Target: a maximum zone-centre phonon frequency without LO shift of 242 cm⁻¹ for GeSn (zinc blende), within 2 cm⁻¹, set by pressure. Runs use PBE in Quantum ESPRESSO. The accessible settings are limited to 0, 1.5, 3, 4.5 and 6 GPa.

Starting at 0 GPa gives 217 cm⁻¹. The first run used an extreme setting and gave a value that is too low, which leaves settings on one side only. The next is 1.5 GPa, giving 227 cm⁻¹.

The last step fell short in the right direction, so 3 GPa, further on, comes next: 235 cm⁻¹. A straight line through the last two runs reaches the target at about 4.3 GPa. The nearest available setting, 4.5 GPa, gives 243 cm⁻¹. This meets the target within the tolerance, and no further runs are needed.